**Searching crystals that contain cadmium for a given formation energy**

Question: which of 10 crystals that contain cadmium has a formation energy of −0.58 eV/atom, within 0.03 eV/atom? Formation energy was calculated one candidate at a time with PBEsol in SIESTA.

The table lists the volume per atom for each candidate, from previous calculations.

```
candidate             volume per atom (Å³)
In2CdGeBi4 (I-42m)                    36.7
La2CdRh2 (P4/mbm)                     22.6
In2Cd (antifluorite)                  26.8
CdPb (WC type)                        26.3
CaCd2 (I4/mmm)                        24.4
Mg6Cd2Se3S5 (P3m1)                    24.8
Cd2SnPb2Te5 (R3m)                     30.5
ZnCd6Hg3Te8Se2 (C2)                   31.9
Zn5CdTeSeS4 (Cm)                      22.4
CdHg4Te4Se (I-4)                      32.6
```

For crystals that contain cadmium, previous results show a trend: larger volume per atom, mostly higher formation energy. The choice of candidates follows it.

1. First candidate: CdPb, with a formation energy of 0.09 eV/atom.
2. Too high. Moving to a smaller volume per atom, I ran Zn5CdTeSeS4 (volume per atom 22.4 Å³) and got −0.60 eV/atom.

That is close enough to −0.58 eV/atom to be within the tolerance, so this crystal is the one sought.